We searched for the biaxial strain in the (001) plane that brought the mean nearest-neighbour distance of Zr2Ti3N5 (C2/m) to 2.102 Å, within 0.001 Å, using LDA calculations performed with CP2K. The grid of settings comprised -1.5, -0.75, 0, +0.75 and +1.5 % only.

The first run, at +1.5 %, gave 2.111 Å. The value obtained so far was too high. Since stretching a crystal usually moves its atoms apart, the next run used +0.75 %, which gave 2.110 Å. Since the previous step was in the correct direction but too small, a run at -0.75 %, further along, was carried out. It yielded 2.102 Å. This agreed with the target of 2.102 Å within the tolerance, and no more runs were needed after three runs.